Which of 8 films with (001) faces that contain sulfur has an ionisation energy of 5.53 eV within 0.08 eV? Candidates calculated in turn with PBEsol using Quantum ESPRESSO. Candidates with their mean nearest-neighbour distance, as calculated before:

```
candidate	crystal structure	film	mean nearest-neighbour distance (Å)
InS(001)	Pnnm	3.9 Å	2.5201
Ti5S2O8(001)	–	12 Å, S at the surface	1.9783
ZrSO(001)	P2_13	11.4 Å	2.1768
Zn3W3S4O8(001)	–	7 Å, S at the surface	1.9402
PbSO3(001)	Pnma	10.2 Å	1.7367
Ti3SO5(001)	–	14 Å, S at the surface	1.8708
CdS2(001)	Pa-3	15.7 Å	2.2672
SnS2(001)	Fd-3m	10.4 Å	2.5250
```

Earlier results for films with (001) faces that contain sulfur show that a larger mean nearest-neighbour distance mostly goes with a lower ionisation energy. This guides the choice of candidates here.

The first candidate, Ti3SO5(001), gives 7.19 eV.

Above target. The next candidate, InS(001), has a larger mean nearest-neighbour distance of 2.5201 Å and returns 5.56 eV.

That meets the target of 5.53 eV, so this crystal is the one looked for. Stopped after two runs.